This entry records a search among 8 crystals that contain scandium for one with a minimum direct gap of 0.957 eV, within 0.070 eV. Candidates are calculated one after another with optB88-vdW, using CP2K. The geometries come from an earlier relaxation with PBE+D3(BJ). The table below gives the known mean atomic mass of every candidate.

| candidate | structure | mean atomic mass (u) |
|---|---|---|
| ScAsTeSe2 | R3m | 81 |
| ScB5N6 | R32 | 15 |
| ScSb3Te3Se3 | R3m | 103 |
| LuScBr2O2 | P4mm | 69 |
| ScSbTeSe2 | R3m | 90 |
| ScInSe3 | P3m1 | 79 |
| ScAl2BN4 | Cm | 21 |
| ScAuF4 | Cmmm | 53 |

The choice is guided by earlier results for crystals that contain scandium: in these, the minimum direct gap is mostly smaller where the mean atomic mass is higher.

1. Starting with ScSb3Te3Se3, the result is 0.688 eV.
2. Too low, so ScSbTeSe2 is chosen next for its lower mean atomic mass of 90 u. Its result is 0.632 eV.
3. The result for ScSbTeSe2 moved away from the target, against the rule of thumb, so the mean atomic mass is not all that counts. As the result is too low, the search moves to a lower mean atomic mass, choosing ScAsTeSe2 (81 u). This gives 0.817 eV.
4. Since this lies below the target, the next candidate is ScInSe3, with a lower mean atomic mass of 79 u. It gives 0.956 eV.

This crystal is therefore the one that was looked for, and no further candidates need checking.